At which pressure does the lattice thermal conductivity at 300 K of AlN (wurtzite) reach 350.60 W/(m K), within 3.00 W/(m K)? You answer this with PBEsol calculations in GPAW. For this task, you pick your runs from 0, 1.5, 3, 4.5 and 6 GPa and from nothing else.

The search begins at 0 GPa, which gives 313.92 W/(m K). The first value is too low, and the setting behind it already lies at the edge of the range. The remaining candidates all lie on one side, and 3 GPa comes next. It yields 342.49 W/(m K).

A straight line through the two latest points meets the target at roughly 3.9 GPa. At 4.5 GPa, the nearest setting, the result is 355.67 W/(m K). None of the available settings works. The results for 3 GPa and 4.5 GPa enclose the target of 350.60 W/(m K), and both lie outside the tolerance. Of the two, 4.5 GPa comes closest with 355.67 W/(m K). A linear estimate places the target at about 3.9 GPa.